Calculations with SCAN in VASP, done for one candidate at a time, are used to find which of 11 crystals that contain indium has a band gap of 0.28 eV, within 0.05 eV.

The following table lists the known mean atomic mass of every candidate.

```
candidate    structure  mean atomic mass (u)
InSn         CsCl type                116.76
GaIn         CsCl type                 92.27
Al3Ga2InPN5         Cm                 36.35
GaIn3P4          P-43m                 67.26
InBN2            P-6m2                 38.41
AlIn3N4           P3m1                 53.43
InBAsP          Pmn2_1                 57.88
AlInSbAs           R3m                 84.62
NaInF4            R-3m                 35.63
ScAl2InN4       P4/mmm                 33.72
InNiAuSn          P3m1                122.30
```

Since earlier results for crystals that contain indium show a smaller band gap mostly where the mean atomic mass is higher, the candidates are chosen with this in mind.

The search begins with NaInF4, which gives 4.95 eV. Too high. Moving to a higher mean atomic mass, the next choice is InNiAuSn (122.30 u), which yields 0.00 eV. Next is InSn, with a mean atomic mass of 116.76 u, closest among the remaining candidates to the estimate of 117.40 u from a straight line through the last two results. It gives 0.00 eV. For AlInSbAs, chosen for its lower mean atomic mass of 84.62 u after a result that was too low, the calculation gives 0.28 eV. This is the crystal that was looked for, and the search ends here.